# Matching a wanted density within a set of crystals that contain selenium

The target is a density of 7.6 g/cm³, within 0.1 g/cm³. There are 13 crystals that contain selenium to choose from. Each is calculated in turn with PBEsol in GPAW.

The following table lists the candidates with their mean atomic mass, known beforehand.

| candidate | structure | mean atomic mass (u) |
|---|---|---|
| Hg4SeS3 | Cm | 122.19 |
| CdCu2SiSe4 | I-4 | 72.93 |
| BaBiSe2Br | I4mm | 116.83 |
| NaPTeSe | P3m1 | 65.13 |
| MoSnSe4 | I-4 | 88.42 |
| YSeF | R-3m | 62.29 |
| CoSe2 | Pa-3 | 72.29 |
| Zn3CdTe2Se2 | Cmm2 | 90.21 |
| GaTlSe2 | I4/mcm | 108.01 |
| Sn4TeSe2S | Pmm2 | 99.06 |
| AlCuSe2 | R3m | 62.12 |
| MoSe2 | Pa-3 | 84.63 |
| Be2Cd4Se3S3 | P3m1 | 66.73 |

We choose candidates using a trend in earlier results for crystals that contain selenium. In these, the density is mostly higher when the mean atomic mass is higher. The search begins with YSeF. Its density is 4.9 g/cm³. The value falls short of the target. GaTlSe2, whose mean atomic mass is higher at 108.01 u, is calculated next. It gives 7.1 g/cm³. By a linear estimate, the target needs a mean atomic mass of about 118.40 u. Among the remaining crystals, BaBiSe2Br is closest at 116.83 u. Its result is 5.6 g/cm³. Against the rule of thumb, BaBiSe2Br gives a value further from the target. The mean atomic mass does not tell the whole story. We continue. Since the value is too low, we move to a higher mean atomic mass. The candidate is Hg4SeS3 (122.19 u), which gives 7.7 g/cm³. This crystal is the one we looked for. The search ends here.